Finding a crystal with a chosen electron affinity among films with (010) faces

Which of 10 films with (010) faces has an electron affinity of 2.928 eV, within 0.070 eV? To answer this, candidates are calculated one after another with r2SCAN in VASP.

Values of band gap from earlier calculations are collected for all candidates in the following table.

| candidate | crystal structure | film | band gap (eV) |
|---|---|---|---|
| Al2In3As3P2(010) | Cm | 6.2 Å | 0.87 |
| Li3AlGa2Se3S3(010) | Cm | 11.0 Å | 2.53 |
| Si2Ge3Sn(010) | Imm2 | 18.2 Å, H-capped | 0.71 |
| Sc4InN5(010) | Immm | 9.0 Å | 1.13 |
| Ba3P4(010) | Fdd2 | 4.6 Å | 1.20 |
| Al2Ga3InSb6(010) | Cm | 13.1 Å | 0.83 |
| ZnBeHgTe3(010) | Cm | 6.4 Å | 1.81 |
| AlB2N3(010) | Cc | 4.0 Å | 3.04 |
| RuAs4(010) | P2_1/c | 10.2 Å | 0.23 |
| GeSnN2(010) | Ima2 | 3.8 Å | 1.20 |

The choice was guided by earlier results for films with (010) faces, among which those with a larger band gap mostly have a smaller electron affinity. The first candidate is Si2Ge3Sn(010), and its electron affinity comes out as 3.529 eV. The result is above the target, so we choose a crystal with a larger band gap, namely Ba3P4(010) (1.20 eV). It gives 1.555 eV. A straight line through the last two results suggests a band gap near 0.86 eV. Of those remaining, Al2In3As3P2(010) (0.87 eV) is closest, and it gives 4.634 eV. A linear estimate from the last two results points to a band gap of about 1.05 eV. The closest remaining candidate is Sc4InN5(010), with 1.13 eV, which gives 2.871 eV. This is within the tolerance, and the search ended after four runs with this crystal.